My question here is which of 16 crystals that contain titanium reaches a transverse speed of sound of 2.890 km/s, with a tolerance of 0.100 km/s. I answered it by calculating candidates one after another with MACE-MPA-0 in MACE 0.3.16.

The following table summarises the volume per atom of each candidate, taken from calculations carried out earlier.

```json
[
  {"candidate": "Ti2AlCuO6", "structure": "R3", "volume per atom (Å³)": 10.120},
  {"candidate": "Sr2HfTiO6", "structure": "P4mm", "volume per atom (Å³)": 13.376},
  {"candidate": "TiNbSiGeO8", "structure": "I-4m2", "volume per atom (Å³)": 10.861},
  {"candidate": "Ti2V2Si3Ge", "structure": "Pm", "volume per atom (Å³)": 14.211},
  {"candidate": "Ti5Al6Rh", "structure": "P4/mmm", "volume per atom (Å³)": 15.774},
  {"candidate": "Ti2TaNbC4", "structure": "P4/mmm", "volume per atom (Å³)": 10.742},
  {"candidate": "Ti2NbCN2", "structure": "Imm2", "volume per atom (Å³)": 10.065},
  {"candidate": "Ti3V3Al2C4", "structure": "P3m1", "volume per atom (Å³)": 11.811},
  {"candidate": "Ti3Nb2Ru5", "structure": "P2/m", "volume per atom (Å³)": 15.152},
  {"candidate": "TiCdNiCu", "structure": "P4mm", "volume per atom (Å³)": 15.066},
  {"candidate": "Ti3InN4", "structure": "Pm-3m", "volume per atom (Å³)": 10.543},
  {"candidate": "SrTi2PbO6", "structure": "Fm-3m", "volume per atom (Å³)": 12.424},
  {"candidate": "Ti3Nb2N5", "structure": "R-3m", "volume per atom (Å³)": 10.056},
  {"candidate": "ZrHfTiVO8", "structure": "Pm", "volume per atom (Å³)": 19.203},
  {"candidate": "TiNbAlC", "structure": "P-6m2", "volume per atom (Å³)": 14.356},
  {"candidate": "HfTi2NiSi4", "structure": "Pm", "volume per atom (Å³)": 14.621}
]
```

In earlier results for crystals that contain titanium, the volume per atom and the transverse speed of sound have mostly moved in opposite directions, a larger volume per atom going with a lower transverse speed of sound. I follow this trend in picking the next candidate.

The first candidate is Ti2AlCuO6, with a transverse speed of sound of 4.023 km/s. Since the value exceeds the target, the next candidate should have a larger volume per atom. I chose Sr2HfTiO6 (13.376 Å³) and obtained 3.630 km/s. Too high. The next choice is therefore Ti3Nb2Ru5, with a larger volume per atom of 15.152 Å³. Its result is 2.706 km/s. From the last two results, a linear estimate gives a volume per atom of about 14.798 Å³ for the target. The candidate left with the closest volume per atom is HfTi2NiSi4 (14.621 Å³), and it gives 2.880 km/s. With this, I have found the crystal sought. The search took four runs.